The share of Ga replaced by Al is sought at which the density of GaAs (zinc blende) comes to 3.875 g/cm³, to within 0.080 g/cm³. Runs use PBEsol with GPAW. The answer is limited to the computed settings, which are 0, 25, 50, 75 and 100 %.

Starting at 25 %, the run gives 4.834 g/cm³.

Too high so far. A second run at 0 % fixes the direction and gives 5.218 g/cm³.

Wrong direction: the next run is at 50 %, on the other side, giving 4.451 g/cm³.

The last step went the right way but not far enough, so 75 % is next. It gives 4.068 g/cm³.

Right direction, not far enough: the next run is at 100 %, giving 3.684 g/cm³.

The search ends without a setting that satisfies the tolerance. The results for the neighbours 75 % and 100 % lie on either side of 3.875 g/cm³. The better of the two is 100 %, at 3.684 g/cm³. Linear interpolation between them suggests a setting of about 88 %.

In the following table, the runs are listed in the order in which they were carried out.

| share replaced (%) | density (g/cm³) |
|---|---|
| 25 | 4.834 |
| 0 | 5.218 |
| 50 | 4.451 |
| 75 | 4.068 |
| 100 | 3.684 |